We searched for the biaxial strain in the (11-20) plane that gave ZrCl3 (P6_3/mcm) a strain normal to the plane of -0.838 %, within 0.090 %. The calculations used PBE+D3(BJ) in VASP 6.6.1. Runs were possible only at -2, -1, +1 and +2 %.

At -1 %, the first run gave 0.478 %.

A crystal that is stretched in a plane usually gets thinner across it. The value so far was too high, so this fixed the side to search. We ran +2 % and obtained -0.829 %.

That met the tolerance. The search was over after two runs.